# Finding the pressure that gives AlGa2In3N6 (Cm) a chosen lattice parameter b

For AlGa2In3N6 (Cm), the lattice parameter b should reach 3.33 Å, within 0.01 Å. The pressure needed is found with PBE in VASP 6.6.1. Calculations are available only at 0, 4, 8 and 12 GPa.

The search starts at 0 GPa, which gives 3.37 Å. 4 GPa comes next and gives 3.34 Å. It was chosen because the value so far is too high and pressure usually shortens the lattice parameters. This meets the target of 3.33 Å within the tolerance after two runs.